# Looking through crystals of three elements for a set value of Debye temperature

Which of these 14 crystals of three elements comes to a Debye temperature of 507.29 K within 20.00 K? Candidates are taken one at a time, with PBEsol calculations in GPAW. The mean nearest-neighbour distance of each candidate is known from earlier calculations:

```
candidate              mean nearest-neighbour distance (Å)
AlCuPt (Imm2)                                       2.6133
Al2PtMo (P4/mmm)                                    2.6686
Pb3SeS2 (I4/mmm)                                    2.9430
Cs3AgGe4 (Pmmn)                                     2.9440
GeC3O8 (C2)                                         1.4068
CaClF (P4/nmm)                                      2.5352
CaMoSe4 (I4_1/a)                                    2.4379
TiPdSi (half-Heusler)                               2.5182
VIrSi (half-Heusler)                                2.4674
AlNO4 (P3_221)                                      1.4377
Zn4TeSe3 (Amm2)                                     2.4601
Al4CoOs3 (Im-3m)                                    2.5684
SiGe3Sn2 (P3m1)                                     2.5191
ZnSiP2 (I-42d)                                      2.2804
```

For crystals of three elements, earlier data show a lower Debye temperature mostly accompanying a larger mean nearest-neighbour distance. That trend informs which candidate comes next.

A first run on TiPdSi returns a Debye temperature of 419.51 K. Since that is too low, ZnSiP2 is run next for its smaller mean nearest-neighbour distance (2.2804 Å). It gives 498.30 K. This crystal meets the target of 507.29 K, so no further candidates need checking.